### A screen of crystals of space group P4/mmm that contain copper by degree of spin polarisation near the Fermi level

Among 11 crystals of space group P4/mmm that contain copper, the question is which has a degree of spin polarisation near the Fermi level of 60.04 %, within 3.00 %. To answer it, candidates are calculated in turn with PBEsol in Quantum ESPRESSO.

For each candidate, the mean nearest-neighbour distance is already known from previous calculations:

| candidate | mean nearest-neighbour distance (Å) |
|---|---|
| AlNi6Cu | 2.47 |
| In2CoCu | 2.69 |
| Sr2CrCuO4 | 2.11 |
| CoCu5 | 2.48 |
| CrCuTe2 | 2.75 |
| Co3Cu | 2.44 |
| CoNi6Cu | 2.44 |
| Sc2V2CoCu | 2.64 |
| Mn6AlCuC2 | 2.04 |
| Nb2CoCu | 2.65 |
| NiCu | 2.46 |

Within crystals of space group P4/mmm that contain copper, the degree of spin polarisation near the Fermi level has mostly been lower where the mean nearest-neighbour distance is larger, according to earlier results. This rule, limited to crystals of space group P4/mmm that contain copper, steers the choice of candidates.

The search starts with CoNi6Cu, which gives 71.81 %.

The value is too high. A larger mean nearest-neighbour distance should help, so CoCu5 (2.48 Å) is next. Its result is 49.87 %.

The value is too low. A smaller mean nearest-neighbour distance should help, so NiCu (2.46 Å) is next. Its result is 61.90 %.

This crystal is the one that was looked for, so the search ends here.